The question addressed was which of 10 crystals of four elements would have a volume per atom of 10.51 Å³ with a tolerance of 0.70 Å³. Calculations with PET-OMAD-S in UPET were performed on one candidate at a time.

The mean atomic mass of each candidate was already known and is listed in the following table.

| candidate | mean atomic mass (u) |
|---|---|
| BaYCu2O5 (P4/mmm) | 48.15 |
| HfMoN2O2 (C2/m) | 55.74 |
| Sn6Te3Se2S (C2/m) | 107.09 |
| LiAuRh2Pb8 (P422) | 172.28 |
| Ti2Ta2NbCo5 (P4/mmm) | 84.52 |
| SrHf2SnO6 (P4/mmm) | 65.93 |
| ZrHf3CN3 (Amm2) | 85.09 |
| Mg6Te3Se2S (Cm) | 59.89 |
| SnPb2Te2Se (P-3m1) | 144.55 |
| Sc4AlInN6 (Cm) | 33.81 |

In earlier results for crystals of four elements, crystals whose mean atomic mass was higher mostly also had a larger volume per atom. Candidates were chosen with this in mind.

For Mg6Te3Se2S, the first candidate, the calculated volume per atom was 28.84 Å³. As the value exceeded the target, the next candidate was Sc4AlInN6, whose mean atomic mass was lower at 33.81 u. The result was 10.93 Å³. This crystal matched the target of 10.51 Å³, and the search ended after two runs.